## Which share of Ir replaced by Ag gives ScIr (CsCl type) the wanted mean nearest-neighbour distance

I looked for the share of Ir replaced by Ag that gives ScIr (CsCl type) a mean nearest-neighbour distance of 2.762 Å, allowing 0.008 Å either way. The calculations use PET-OMAD-S in UPET 0.3.1. The available runs cover 0, 33.3, 66.7 and 100 % and nothing in between.

Starting at 66.7 %, I obtain 2.824 Å. The value is too high. With a single run I cannot tell the direction, so I make a second run at 100 %, which gives 2.927 Å.

The linear estimate from the last two points is 47 %. I take 33.3 % as the nearest available setting. It gives 2.788 Å. The last step went the right way but not far enough, so I go further, to 0 %. It gives 2.761 Å. That is close enough, so no further runs were needed.

Each run discussed in this entry appears in the following table, in the order it was made.

```
share replaced (%)  mean nearest-neighbour distance (Å)
66.7                                              2.824
100                                               2.927
33.3                                              2.788
0                                                 2.761
```